The aim is to find the pressure at which YH2F (P4/mmm) has a lattice parameter c of 4.2609 Å, within 0.0050 Å. Method: PBE in Quantum ESPRESSO. Runs are possible only at the following settings: 0, 1.5, 3 and 6 GPa.

A run at 1.5 GPa yields 4.3235 Å. The value so far is too high. Since pressure usually shortens the lattice parameters, the next setting is 3 GPa. It gives 4.3001 Å. A straight line through the last two runs reaches the target at about 5.5 GPa. The nearest available setting is 6 GPa, which gives 4.2591 Å. This is within the tolerance of the target, so the search ends.